I ran PBE in the unnamed plane-wave code to find the biaxial strain in the (100) plane at which ZnCoPdPt (Pmm2) reaches a Fermi velocity of 2.721 ×10⁵ m/s. The tolerance was 0.010 ×10⁵ m/s. I can only run it at -2, -1, 0, +1 and +2 %.

The first run, at 0 %, gives 2.789 ×10⁵ m/s. The value is above the target. With a single run the direction is unclear, so I tried -1 %. That gives 2.714 ×10⁵ m/s. This one is within the tolerance. The search is finished. By interpolation between the runs, 2.721 ×10⁵ m/s falls at about -0.91 %.